# Search over pressure for a target lattice parameter c in AlWMo (Imm2)

The search described below seeks the pressure at which AlWMo (Imm2) has a lattice parameter c of 8.000 Å, within 0.008 Å, with every run done with PET-OMat-S in UPET 0.3.1. Runs are available at 0, 4, 8 and 16 GPa and at no other settings, which means the setting in question can only be one of these.

At 8 GPa, the first value obtained is 8.076 Å. It is known that pressure usually shortens the lattice parameters. With the current value too high, this pointed the search toward 16 GPa, and the run there gave 7.995 Å. This lies within the tolerance, so the search ends here after two runs.